A shear modulus of 47.2 GPa, within 3.0 GPa, is sought among 14 crystals that contain calcium. The shear modulus of each candidate is obtained separately from a MACE-MPA-0 calculation in MACE. The following table gives, for each candidate, the formation energy obtained in earlier calculations.

```
candidate      structure  formation energy (eV/atom)
CaGe2PbO6          Fm-3m                      -1.874
Ca2YInSe5         Cmc2_1                      -1.524
SrCa2Te3            C2/c                      -1.702
Ca2ZrHfO6         P4/mmm                      -3.313
Ba3CaRu2S9         P-3m1                      -1.002
Ba4CaO5             I4/m                      -2.633
Ba2Ca2BiSbS         I4mm                      -1.343
Ca4SbAs             I4mm                      -0.889
Ca2GaAuO4         P4/mmm                      -1.827
Ca2Ag2SbAs          Pmm2                      -0.650
SrCaZnN2            Cmcm                      -0.657
Ca3GaN3           P4/mmm                      -0.739
Ca2MgAs2H4O10        P-1                      -2.016
SrCaO2             P-3m1                      -2.851
```

Within crystals that contain calcium, previous results suggest that a higher formation energy usually comes with a lower shear modulus, so the formation energy serves as a guide. The calculation for Ca2GaAuO4, the first candidate, yields a shear modulus of 33.4 GPa. That is too low, so a crystal with a lower formation energy is chosen next: Ba4CaO5, whose formation energy is -2.633 eV/atom. It gives 37.4 GPa. Since the result lies below the target, the next candidate should have a lower formation energy. The crystal SrCaO2, with -2.851 eV/atom, gives 47.8 GPa. This result lies within the tolerance, and the crystal is the one sought.